This section determines the biaxial strain in the (001) plane at which Zr2HfTiO8 (I-42m) attains a birefringence of -0.1657, with a tolerance of 0.0020. All runs use r2SCAN in the unnamed plane-wave code. The settings open to calculation are 0, +0.75, +1.5 and +2.25 %.

Starting at +0.75 %, we obtain -0.1542. The result lies above the target. A single run cannot reveal the trend, so the next run is at +1.5 %. The value there is -0.1646. This meets the target of -0.1657 within the tolerance. The search stops after two runs.